## Searching crystals of space group Fmm2 that contain chlorine for a target lattice parameter b

The task is to find which of 10 crystals of space group Fmm2 that contain chlorine has a lattice parameter b of 11.6770 Å, within 0.0500 Å. We calculate the lattice parameter b for one candidate at a time with r2SCAN in VASP 6.6.1. Before starting, here is the mean atomic mass of every candidate, taken as known.

| candidate | mean atomic mass (u) |
|---|---|
| Cs2TeI3Cl3 | 97.8 |
| Cs2PtCl3F3 | 69.4 |
| K2WBr3Cl3 | 67.6 |
| Cs2SiCl3F3 | 50.8 |
| Cs2Pb2Br5Cl | 111.5 |
| Cs2AgAuBr5Cl | 100.6 |
| LuYCl3F3 | 53.4 |
| Cs2Tl2Br3Cl3 | 102.1 |
| Cs2AgAuBr3Cl3 | 91.7 |
| Rb2KAsCl3F3 | 44.8 |

Within crystals of space group Fmm2 that contain chlorine, earlier results link the two properties. Crystals with a higher mean atomic mass mostly have a larger lattice parameter b, and we pick the next candidate with this in mind. The search begins with LuYCl3F3. Its lattice parameter b is 10.4567 Å. That is too low, so we move to a crystal with a higher mean atomic mass: Cs2TeI3Cl3, at 97.8 u. It gives 11.2480 Å. The value is below the target, so we go to a higher mean atomic mass. Cs2Pb2Br5Cl, with 111.5 u, gives 12.0042 Å. Fitting a straight line to the last two results gives a mean atomic mass of about 105.6 u. The best match left is Cs2Tl2Br3Cl3 (102.1 u), which comes out at 11.6722 Å. We found it: Cs2Tl2Br3Cl3 comes out at 11.6722 Å, within tolerance, after four runs.